At which pressure does the minimum optical phonon frequency of InFeCo2 (Heusler) reach 203.0 cm⁻¹, within 1.0 cm⁻¹? Calculations with PBEsol in GPAW answer this. The available settings are 0, 3, 6 and 9 GPa, and no others can be run.

A first run at 0 GPa gives 184.5 cm⁻¹. An end setting was tried first, and the value it gave lies below the target. The remaining candidates are therefore all on one side. 6 GPa is next and yields 197.7 cm⁻¹. A straight line through the last two runs reaches the target at about 8.4 GPa. The nearest available setting is 9 GPa, which gives 203.6 cm⁻¹. That lies within the tolerance around the target of 203.0 cm⁻¹. The search stops here.

The following table gives each run in sequence, from first to last.

```
pressure (GPa)  min. optical phonon at Γ (cm⁻¹)
0                                         184.5
6                                         197.7
9                                         203.6
```